Among 10 crystals that contain barium, we look for one whose effective hole mass equals 0.462 mₑ, within 0.070 mₑ, calculating one candidate after another with PBE in GPAW 26.7.0. From earlier calculations, the band gap of every candidate is already known:

| candidate | band gap (eV) |
|---|---|
| Ba3SrO4 (Pm-3m) | 2.20 |
| BaSr2AsP (P4mm) | 1.15 |
| Ba3CdP2O (P4/mmm) | 0.58 |
| Ba2SrTi3O9 (P3m1) | 2.40 |
| Ba3Zr2TiO9 (P-3m1) | 2.50 |
| Ba3MgZn2B3O9F3 (R3) | 3.81 |
| Ba2Sr2TeSe3 (P4/mmm) | 1.94 |
| BaTe (rock salt) | 1.62 |
| BaSrTi2O6 (Cm) | 2.37 |
| Ba2NaLiAs2 (P-62m) | 0.68 |

Among crystals that contain barium, a larger band gap mostly goes with a larger effective hole mass, according to earlier results. The search uses this to choose among the candidates.

First, we calculate BaTe and obtain 0.379 mₑ. The result lies below the target. We move to a larger band gap and take Ba2Sr2TeSe3 (1.94 eV), which yields 0.423 mₑ. This meets the target of 0.462 mₑ, and the search stops after two runs.